Thickness of a film with (11-20) faces as a control parameter for the density of states near the Fermi level of HfWN2 (P-6m2)

This section determines the thickness of a film with (11-20) faces at which the density of states near the Fermi level of HfWN2 (P-6m2) equals 0.564 states/eV per atom to within 0.020 states/eV per atom, using PBE calculations in CP2K 2026.2. The set of settings at which runs are possible is limited to 4.4, 5.9, 7.4 and 8.8 Å.

The first run, at 8.8 Å, gives 0.471 states/eV per atom.

The search began at an extreme of the available settings. The value obtained there was too low, which leaves only settings on one side. Of these, 7.4 Å is taken next and gives 0.561 states/eV per atom. This value meets the target of 0.564 states/eV per atom within the tolerance, and no further run is needed.